The question was at which biaxial strain in the (0001) plane the minimum direct gap of TiAsCl (P3m1) came to 1.44 eV, within 0.02 eV. This was answered by G0W0@PBE calculations in ABINIT. Structures used here came from an earlier relaxation with PBE+D3(BJ). Settings available for the runs: 0, +1, +2 and +3 %. Nothing in between could be run.

The first run, at +2 %, gave 1.55 eV. Too high. With only one point the direction was not known, so a second run followed at +1 %, giving 1.44 eV. The search ended here, since the result was inside the tolerance. Total: two runs.